Using VASP with PBE, we look for the share of Cu replaced by Li at which the maximum zone-centre vibration frequency of NaTiCu3Se4 (P-43m) comes to 414.23 cm⁻¹, to within 4.00 cm⁻¹. Sampling is restricted to 0, 33.3, 66.7 and 100 %, with nothing in between.

A first calculation at 66.7 % returns 393.14 cm⁻¹. Since the value is too low and a single run cannot tell the direction, 100 % is tried next, giving 415.81 cm⁻¹. The target of 414.23 cm⁻¹ is met within the tolerance, and the search is complete after two runs. Between the runs, an interpolation places exactly 414.23 cm⁻¹ at about 97.7 %.